Minimum direct gap across crystals of three elements

Search among 11 crystals of three elements for one with a minimum direct gap of 1.49 eV, with a tolerance of 0.10 eV. The minimum direct gap of each candidate is calculated in turn, with PBE in FLEUR. For the structures, a prior PBEsol relaxation was used.

Candidates and their known mean atomic mass:

| candidate | structure | mean atomic mass (u) |
|---|---|---|
| CaTiO3 | cubic perovskite | 27.19 |
| CaZrO3 | P4mm | 35.86 |
| CdGeP2 | I-42d | 61.75 |
| CaMgCl4 | P4/mmm | 34.36 |
| TaFeSb | half-Heusler | 119.52 |
| SnPb3Te4 | Cmmm | 156.34 |
| In2BrCl | Amm2 | 86.25 |
| Zn5Se4S | R3m | 67.48 |
| Hf3SnO8 | P-4m2 | 65.18 |
| HfGeO4 | I4_1/a | 52.52 |
| ZrHfO4 | P2_1/c | 55.62 |

Among crystals of three elements, a higher mean atomic mass has mostly gone with a smaller minimum direct gap in earlier results, so the choice is made with that in mind.

In2BrCl is calculated first and gives 1.17 eV. With the value too low, Zn5Se4S comes next for its lower mean atomic mass of 67.48 u, and it gives 1.41 eV. Close enough to 1.49 eV. This crystal is the one, found after two runs.